The aim is the pressure that brings the lattice parameter a of RbNbF3 (cubic perovskite) to 4.2303 Å, within 0.0100 Å. Calculations with PBE in GPAW 26.7.0 answer this. Computations were restricted to 0, 4, 8, 12 and 16 GPa.

At 0 GPa, the first run yields 4.3562 Å. Because pressure usually shortens the lattice parameters, a value that is too high calls for 4 GPa. This gives 4.2841 Å. From a straight line through the last two results, the target lies at about 7.0 GPa. We run at 8 GPa, the nearest setting available, and obtain 4.2263 Å. This lies within tolerance, so the search stops after three runs.